Among 12 crystals of three elements, the one with a band gap of 1.0 eV, within 0.1 eV, was sought by calculating one candidate after another with SCAN in VASP 6.6.1.

For each candidate, the formation energy is already known from previous calculations and is shown below.

| candidate | structure | formation energy (eV/atom) |
|---|---|---|
| AlBN2 | R3m | -1.164 |
| ZrSiO4 | F-43m | -3.275 |
| Si2GeC | I2_12_12_1 | 0.240 |
| KAgCl2 | P-3m1 | -1.368 |
| MoSiC2 | P6_3mc | 0.269 |
| NiPdGe | P4/nmm | -0.512 |
| InAlN2 | P-4m2 | -0.823 |
| KNa3Te2 | P-4m2 | -1.070 |
| Na2PtF6 | P-3m1 | -2.262 |
| AlGaO3 | I4/mcm | -2.281 |
| ZnBeS2 | P-4m2 | -1.080 |
| TiSiO4 | Cmmm | -3.112 |

Since earlier results for crystals of three elements mostly pair a higher formation energy with a smaller band gap, candidates were chosen with this in mind.

1. Starting with ZnBeS2, the calculation yields 3.5 eV.
2. Being too high, the result leads to MoSiC2, a candidate with a higher formation energy of 0.269 eV/atom. Its calculation gives 0.0 eV.
3. Drawing a straight line through the last two points gives a formation energy of roughly -0.116 eV/atom for the target, and the nearest remaining candidate, Si2GeC (0.240 eV/atom), yields 1.0 eV.

The value is close enough to 1.0 eV to identify this crystal as the one sought, after three runs.